**Formation energy of crystals of space group Cc and selection of a candidate**

A crystal with a formation energy of -1.805 eV/atom, within a tolerance of 0.070 eV/atom, is sought among 10 crystals of space group Cc. Calculations are performed one crystal at a time, with PBE in CP2K.

The table below lists the mean nearest-neighbour distance of the candidates, as determined in earlier calculations.

| candidate | mean nearest-neighbour distance (Å) |
|---|---|
| ScBSO2 | 1.619 |
| Ga2SeS2 | 2.352 |
| Ga2CdO4 | 1.923 |
| MgZn2O3 | 2.006 |
| Au2PbS3 | 2.395 |
| LaPd3I2N2 | 2.240 |
| TaSbO5 | 1.946 |
| AlGaInAs3 | 2.516 |
| AlGaInN3 | 1.959 |
| SnO2 | 1.972 |

Among crystals of space group Cc, a larger mean nearest-neighbour distance has mostly been found together with a higher formation energy in earlier results, and the search is guided accordingly.

TaSbO5 was calculated first and yielded -1.943 eV/atom. Being below the target, the result points to a larger mean nearest-neighbour distance. For MgZn2O3 (mean nearest-neighbour distance 2.006 Å), the calculation gave -1.777 eV/atom. The target of -1.805 eV/atom is thereby met within the tolerance, and this crystal is identified as the one sought.